Searching crystals of space group C2/m for a target formation energy

We searched 11 crystals of space group C2/m for a formation energy of -3.3515 eV/atom (tolerance 0.1000 eV/atom), calculating one candidate after another with PBEsol in CP2K.

For all candidates the mean atomic mass is already available:

```
candidate  mean atomic mass (u)
Sn3Te2Se                  115.1
HfNbN2                     74.9
ZrTiO4                     33.8
Hf6C5                     102.8
Zr2HfN3                    67.2
Hf2WSnS8                   76.3
Sc3Ga2N5                   34.4
HfTiO4                     48.4
TiRuSb2O6                  48.8
Zr2Ta5C7                   83.7
Ta6O13                     68.1
```

Going by earlier results for crystals of space group C2/m, candidates with a higher mean atomic mass should mostly have a higher formation energy, so the choice is made on that basis.

For Zr2HfN3, the first candidate, the formation energy is -2.0711 eV/atom. That is too high, so next is a crystal with a lower mean atomic mass: Sc3Ga2N5, at 34.4 u. It gives -1.3360 eV/atom. For Sc3Ga2N5 the value went the wrong way despite the rule of thumb, which shows that the mean atomic mass does not decide everything. We carried on. Since the result was above the target, I moved to ZrTiO4, with a lower mean atomic mass of 33.8 u, and got -3.2532 eV/atom. So this is the one, and the search is complete after three runs.